## Search over share of In replaced by Ga for a target density of InP (zinc blende)

Using UPET 0.3.1 with PET-MAD-S 1.6+D3(BJ), we change the share of In replaced by Ga for InP (zinc blende) until its density lies within 0.03 g/cm³ of 4.19 g/cm³. Calculations are limited to the settings 0, 25, 50, 75 and 100 %.

The first run, at 0 %, gives 4.77 g/cm³. The first run used an end setting of the range and its result was too high, so only settings on one side remain. The next is 50 %, which gives 4.54 g/cm³. The value moved toward the target without reaching it. Going further, to 75 %, gives 4.38 g/cm³. The step was in the right direction but fell short. Continuing to 100 % gives 4.20 g/cm³. That meets the target 4.19 g/cm³ within the tolerance. Search complete after four runs.